### A screen of crystals that contain tungsten for a chosen minimum direct gap

Which of 10 crystals that contain tungsten has a minimum direct gap of 1.576 eV, within 0.030 eV? The minimum direct gap is calculated for one candidate at a time with SCAN in VASP. The crystal structures used here were relaxed beforehand with rev-vdW-DF2. The candidates are listed below together with their mean atomic mass, which does not need to be calculated.

\begin{tabular}{lrr}
\hline
candidate & structure & mean atomic mass (u) \\
\hline
W3MoTe4Se4 & P3m1 & 122.8 \\
WMoTe4 & Cm & 131.7 \\
WO2F2 & Pmc2\_1 & 50.8 \\
WMoS4 & P-6m2 & 68.0 \\
W3MoTe8 & Imm2 & 139.0 \\
W3MoS8 & Imm2 & 75.3 \\
WMoTeSe3 & P3m1 & 107.4 \\
WSe2 & P6\_3/mmc & 113.9 \\
WMo3Se4S4 & Pm & 76.3 \\
WMoTe4 & P-6m2 & 131.7 \\
\hline
\end{tabular}

Among crystals that contain tungsten, a higher mean atomic mass has mostly gone with a smaller minimum direct gap in earlier results. This trend guides the choice of candidates.

1. The first calculation is for WMoTe4 (P-6m2). Its minimum direct gap comes out as 1.006 eV.
2. Because the value is too low, the search turns to WMoTeSe3, which has a lower mean atomic mass (107.4 u). The calculation gives 0.893 eV.
3. Contrary to the rule of thumb, WMoTeSe3 lies further from the target than the previous candidate. This shows that the mean atomic mass is not the only factor, and the search goes on. To bring the value up, the next candidate should have a lower mean atomic mass. The choice is WMo3Se4S4, at 76.3 u, which gives 1.128 eV.
4. Since the value is too low, a candidate with a lower mean atomic mass is chosen next. This is WO2F2, whose mean atomic mass is 50.8 u, and its result is 3.348 eV.
5. From the last two points, a straight line predicts a mean atomic mass of roughly 71.2 u. The nearest remaining crystal is WMoS4, with 68.0 u. It yields 1.565 eV.

This value matches 1.576 eV within the tolerance, so this crystal is the one that was looked for.